# Tuning the density of CsSnI3 (cubic perovskite) by pressure

At which pressure does the density of CsSnI3 (cubic perovskite) come to 4.27 g/cm³, within 0.10 g/cm³? Calculations with LDA in the unnamed code answer this. Runs are available only at the following settings: -2, -1, 0, 0.3, 0.7, 1.5, 3, 5, 7.5 and 10 GPa.

At 0 GPa, the starting point, the result is 4.79 g/cm³. So far the result is too high. It is known that pressure raises the density, which points the search toward -2 GPa. That run gives 4.22 g/cm³.

This result is close enough to the target of 4.27 g/cm³, and the search stops after two runs. To hit 4.27 g/cm³ exactly, interpolation between the runs gives a setting of about -1.825 GPa.